The mean nearest-neighbour distance of In4SbAs2P (R3m) should reach 2.659 Å, within 0.001 Å. The biaxial strain in the (0001) plane needed for this is found from PBE calculations in SIESTA 5.4.2. Calculations are available only at the following settings: -2.25, -1.5, -0.75 and 0 %.

The first run, at 0 %, gives 2.684 Å. It is known that stretching a crystal usually moves its atoms apart. As the value is too high, the search moves to -0.75 % and obtains 2.677 Å.

Drawing a straight line through the last two results puts the target near -2.68 %. At -2.25 %, the nearest setting, the value is 2.659 Å. With this value inside the tolerance, the search is complete after three runs.